At which biaxial strain in the (001) plane does the mean nearest-neighbour distance of Zr3Ag (Cu3Au type) come to 3.062 Å, within 0.002 Å? This was determined from AM05 calculations performed in SIESTA 5.4.2. Runs are available at -1.5, -1, -0.5 and 0 % and at no other settings.

The first calculation, at 0 %, gave 3.078 Å.

The current result was too high, and given that stretching a crystal usually moves its atoms apart, the appropriate next setting was −1 %. This run returned 3.048 Å.

A straight line through the last two points reaches the target at about −0.53 %. The nearest available setting is −0.5 %, which gave 3.063 Å.

With this value inside the tolerance, the search was concluded.